Calculations with PET-MAD-S 1.6, carried out in UPET for one candidate after another, are used to find which of 13 point defects in crystals that contain nitrogen has a substitution energy of 7.9 eV within 0.2 eV.

Each candidate has a change in volume per atom known from earlier calculations. These values appear in the following table.

\begin{tabular}{lrrr}
\hline
candidate & crystal structure & defect & change in volume (\%) \\
\hline
Ga4As3N & P-43m & Ge-doped, cell of 32 atoms & 0.16 \\
AlGaAsN & R3m & In-doped, cell of 28 atoms & 2.54 \\
AlGa3PN3 & P3m1 & In-doped, cell of 32 atoms & 2.13 \\
Ti2NbN3 & I4/mmm & Ta-doped, cell of 30 atoms & 0.05 \\
Zr2Ti3N5 & R-3m & Ta-doped, cell of 40 atoms & -0.68 \\
B2PN & P3m1 & Te-doped, cell of 48 atoms & 3.04 \\
Sc3AlN4 & I4/mmm & Si-doped, cell of 32 atoms & 1.13 \\
Hf8N5 & P-4m2 & P-doped, cell of 26 atoms & 3.76 \\
HfTi2CN2 & Imm2 & Pb-doped, cell of 30 atoms & 3.81 \\
WMo3N4 & P-3m1 & V-doped, cell of 32 atoms & -0.77 \\
ZrTaN2 & P-6m2 & Hf-doped, cell of 36 atoms & -0.23 \\
Ti2N & I4\_1/amd & S-doped, cell of 30 atoms & 3.36 \\
InAlN2 & Cm & As-doped, cell of 32 atoms & 4.54 \\
\hline
\end{tabular}

Within point defects in crystals that contain nitrogen, earlier results show the substitution energy mostly rising as the change in volume per atom does, so that a larger change in volume per atom points to a higher substitution energy. This guides the selection. For Te-doped B2PN, the first candidate, the calculation gives 5.0 eV. With the last value too low, Pb-doped HfTi2CN2 is taken next, as its change in volume per atom (3.81 %) is larger. The calculation yields 7.8 eV. Here the target of 7.9 eV is met, and the crystal in question has been found after two runs.